Tuning the minimum direct gap of Mg3N2O8 (P2_1/c) by strain along [001] under uniaxial stress

The workflow varies the strain along [001] under uniaxial stress for Mg3N2O8 (P2_1/c). It stops when the calculated minimum direct gap is within 0.008 eV of 7.989 eV. All runs use PBE0@PBE in GPAW 26.7.0. The crystal structures were relaxed beforehand with PBE. The available settings are limited to -2, -1, 0, +1 and +2 %.

The search starts at -1 %. The result is 8.006 eV. The target is lower than this result. A second point is needed to find the direction. At +1 %, the value is 7.918 eV.

Since the target lies between the values at -1 % and +1 %, the search narrows to that range. The next setting is 0 %. It gives 7.965 eV. No available setting meets the tolerance. The neighbouring settings -1 % and 0 % give results on either side of 7.989 eV. Of the two, -1 % comes closest, with 8.006 eV. Linear interpolation places the target near -0.6 %.

All runs from this workflow are collected in the following table. They appear in the order of execution.

| strain (%) | minimum direct gap (eV) |
|---|---|
| -1 | 8.006 |
| 1 | 7.918 |
| 0 | 7.965 |